Which of the crystals that contain arsenic has the required maximum zone-centre phonon frequency without LO shift

Which of 10 crystals that contain arsenic has a maximum zone-centre phonon frequency without LO shift of 356.5 cm⁻¹, within 5.0 cm⁻¹? To answer this, we calculate the maximum zone-centre phonon frequency without LO shift of one candidate after another with PET-MAD-S 1.6+D3(BJ) in UPET. The table below lists the mean nearest-neighbour distance of the candidates, as obtained in earlier calculations.

| candidate | mean nearest-neighbour distance (Å) |
|---|---|
| BiAsN2F2 (C2/c) | 1.81 |
| Y5AlAs6 (P-6m2) | 2.77 |
| AlAs (zinc blende) | 2.45 |
| In4SbAs2P (Cm) | 2.61 |
| Al2SbAs (R3m) | 2.51 |
| SbAsTe2Se (Cm) | 2.85 |
| In3As2P (I-4m2) | 2.59 |
| Al4GaAs5 (Imm2) | 2.45 |
| AlIn4As5 (R3m) | 2.57 |
| AlGa4Sb3AsP (Cm) | 2.49 |

The choice is guided by a tendency seen in earlier results for crystals that contain arsenic: a larger mean nearest-neighbour distance mostly goes with a lower maximum zone-centre phonon frequency without LO shift.

1. The first candidate is SbAsTe2Se. Its maximum zone-centre phonon frequency without LO shift comes out as 207.1 cm⁻¹.
2. Too low a value calls for a smaller mean nearest-neighbour distance. The next candidate is In4SbAs2P, at 2.61 Å, and it yields 305.9 cm⁻¹.
3. A straight line through the last two results puts the target at a mean nearest-neighbour distance of about 2.49 Å. Of the remaining candidates, AlGa4Sb3AsP comes nearest (2.49 Å), and it gives 345.1 cm⁻¹.
4. As the result is too low, we proceed to AlAs, whose mean nearest-neighbour distance of 2.45 Å is smaller. The calculation gives 359.2 cm⁻¹.

This crystal is therefore the one sought, and the search ends here.